## Choosing the strain along a shortest lattice vector under uniaxial stress that gives WMoO6 (single layer) a wanted film height

We look for the strain along a shortest lattice vector under uniaxial stress at which WMoO6 (single layer) has a film height of 6.62 Å. A deviation of up to 0.01 Å is accepted. The calculations use MACE-MPA-0 in MACE. The available settings are limited to -2.4, -1.2, 0, +1.2 and +2.4 %.

The first setting tried is 0 %. The calculation gives 6.50 Å. The value so far is too low. The direction of change is not yet known. A run at +1.2 % is made to find it. It gives 6.45 Å. The last two runs define a straight line. That line meets the target at about -2.9 %. The next run is at the nearest available setting, -2.4 %, and gives 6.62 Å. That meets the target of 6.62 Å. No further runs are needed.